### Which share of Au replaced by Ga gives the wanted lattice parameter a for CuAu2Sn3 (P-31m)

At which share of Au replaced by Ga does the lattice parameter a of CuAu2Sn3 (P-31m) equal 7.5290 Å, within 0.0050 Å? Calculations with PBE in VASP 6.6.1 settle it. Only 0, 8.33, 12.5 and 25 % can be used. Other settings are not available for runs.

The opening run uses 8.33 %. It yields 7.5610 Å. The result lies above the target. A second setting is needed to see the trend. At 0 %, the value is 7.5255 Å. The result meets the target of 7.5290 Å within the tolerance. The search stops after two runs.